Among 9 crystals that contain oxygen, the search is for a crystal with a density of 4.62 g/cm³, allowing 0.08 g/cm³. Each candidate's density is computed in turn with optB88-vdW in SIESTA. The table below gives the known mean atomic mass of every candidate.

```
candidate,mean atomic mass (u)
BaTaO3 (cubic perovskite),73.3
Rb2Zr2O5 (P4/mmm),48.2
Ca3Ti2SnO9 (P4/mmm),31.9
NbInO4 (P-4m2),45.3
Sr2ZrHfO6 (C2/m),54.1
LiNb2O5 (Cmmm),34.1
LaAlO3 (R-3c),42.8
MgCdO2 (Pmmn),42.2
Ni2SI2O (Pmm2),69.9
```

The choice of candidates is guided by a trend seen in earlier results for crystals that contain oxygen, in which a higher mean atomic mass is mostly accompanied by a higher density.

For Rb2Zr2O5, the first crystal examined, the result is 4.73 g/cm³. The result exceeds the target, and the search turns to a lower mean atomic mass. The choice is NbInO4, at 45.3 u, which yields 6.46 g/cm³. The result for NbInO4 moved away from the target, against the rule of thumb, so the mean atomic mass is evidently not all that counts. The search continues. With the value above the target, Ca3Ti2SnO9 is chosen for its lower mean atomic mass of 31.9 u. Its result is 4.31 g/cm³. A linear estimate from the last two results gives a mean atomic mass of about 33.8 u. LiNb2O5 is nearest among those left. Its mean atomic mass is 34.1 u, and it gives 4.58 g/cm³. This is the crystal the search was meant to find, and it took four runs to reach it.